Question: which of 17 crystals with the cubic perovskite structure has a longitudinal speed of sound of 7.38 km/s, within 0.20 km/s? The longitudinal speed of sound is calculated for one candidate at a time, with r2SCAN in VASP 6.6.1.

Each candidate already has a calculated volume per atom. These are:

```
candidate	volume per atom (Å³)
SrZrO3	14.30
GdGaO3	11.13
LaAlO3	10.83
CsSnCl3	34.61
SrFeO3	11.27
PbTiO3	12.12
SrHfO3	13.84
CsHgCl3	30.29
AlGaO3	9.52
KPbCl3	36.00
SnSiO3	9.95
MgAgF3	11.88
SrTiO3	11.99
LaGaO3	11.70
PbZrO3	14.32
KCdF3	17.02
CaMoO3	12.17
```

Among crystals with the cubic perovskite structure, a larger volume per atom mostly goes with a lower longitudinal speed of sound, according to earlier results. The choice follows this. Starting with CsSnCl3, the longitudinal speed of sound comes out at 3.45 km/s. The result lies below the target. The next candidate therefore has a smaller volume per atom: SrZrO3, at 14.30 Å³, which gives 7.51 km/s. That matches. Search done after two runs.